We want to find the biaxial strain in the (001) plane at which BeTe (zinc blende) has a volume per atom of 22.244 Å³, give or take 0.040 Å³. The runs use PET-OMAD-S in UPET 0.3.1. Only the settings 0, +0.75, +1.5 and +2.25 % can be computed, and the search is restricted to these values.

A first run at 0 % yields 22.129 Å³. The result so far is too low, and stretching a crystal usually gives it more volume. On that basis the search continues with +1.5 %, which returns 22.509 Å³. From the last two runs, a linear estimate gives about +0.45 %. At +0.75 %, the nearest available setting, the result is 22.320 Å³. Neither 0 % nor +0.75 % gives a result within the tolerance, although the target of 22.244 Å³ lies between them and they are adjacent among the available settings. The closer of the two is +0.75 %, with 22.320 Å³. Drawing a straight line between their results gives an estimate of about +0.45 % for the target.